**Searching crystals of space group Pm for a target transverse speed of sound**

Candidates from a set of 12 crystals of space group Pm are calculated one at a time with Stillinger-Weber in LAMMPS, until one shows a transverse speed of sound of 2.64 km/s within 0.05 km/s. The following table gives the mean atomic mass of each candidate, available before the search.

```
candidate      mean atomic mass (u)
Zn6Cd2TeSeS6                     64
ZnHg3Se2S2                      111
ZnCd7Te4Se2S2                    99
ZnCd2HgSe2S2                     89
Zn5Cd2HgS8                       63
Zn8Te5Se2S                       84
Hg4TeSe2S                       140
ZnHg3Te2Se2                     135
Hg4TeSeS2                       134
Zn7HgTe7Se                      102
Zn8Cd2TeSe4S5                    68
ZnCd2HgSe4                      101
```

We rely on earlier results for crystals of space group Pm, in which a higher mean atomic mass mostly accompanies a lower transverse speed of sound, to select among the candidates.

A first calculation for Hg4TeSeS2 gives 1.54 km/s. This is too low, so we turn to a crystal with a lower mean atomic mass: Zn8Cd2TeSe4S5, with 68 u, gives 2.62 km/s. This crystal therefore matches the target of 2.64 km/s, and the search stops after two runs.